### Effect of isotropic strain on the shortest interatomic distance of InAs (zinc blende), with a target value in view

I search for the isotropic strain that brings the shortest interatomic distance of InAs (zinc blende) to 2.673 Å ± 0.004 Å, calculating with r2SCAN in the unnamed code. Runs are available at 0, +0.5, +1, +1.5, +2, +2.5 and +3 % and at no other settings.

Starting at 0 %, I get 2.646 Å. So far the result is too low. Because stretching the lattice lengthens the bonds, the next run used +1.5 %. It gives 2.685 Å. Fitting a straight line to the last two runs, I expect the target near +1.04 %. The run at +1 %, the nearest option, gives 2.672 Å. The value is close enough to 2.673 Å, so I end the search after three runs.